## Finding the biaxial strain in the (111) plane at which Ba2ZrPbO6 (Fm-3m) reaches a target volume per atom

This search varies the biaxial strain in the (111) plane for Ba2ZrPbO6 (Fm-3m) until its volume per atom comes within 0.040 Å³ of 16.095 Å³. Each run uses MACE-MPA-0 in MACE. Runs are possible only at -2, -1, 0, +1 and +2 %.

A run at 0 % opens the search with 15.909 Å³. With the value too low, the search turns to +1 %, because stretching a crystal usually gives it more volume. The run gives 16.096 Å³. This meets the target of 16.095 Å³ within the tolerance, and the search stops. Between the runs, an interpolation puts exactly 16.095 Å³ at about +0.99 %.